Calculations with LDA in SIESTA were used to find the pressure giving BN (P-6m2) a minimum direct gap of 4.18 eV, within 0.01 eV. Only the settings 0, 1.5, 3 and 6 GPa were available for the runs.

The first run, at 0 GPa, gave 4.20 eV.

After the first run at an extreme setting gave a value that was too high, the search was limited to settings on one side. The result for 3 GPa was 4.10 eV.

The results at 0 GPa and 3 GPa bracketed the target. A run at 1.5 GPa, between them, gave 4.14 eV.

The search ended without a match. The settings 0 GPa and 1.5 GPa are neighbours, and their results bracketed 4.18 eV, yet both fell outside the tolerance. The nearest was 0 GPa, at 4.20 eV. Linear interpolation between them placed the target at about 0.5 GPa.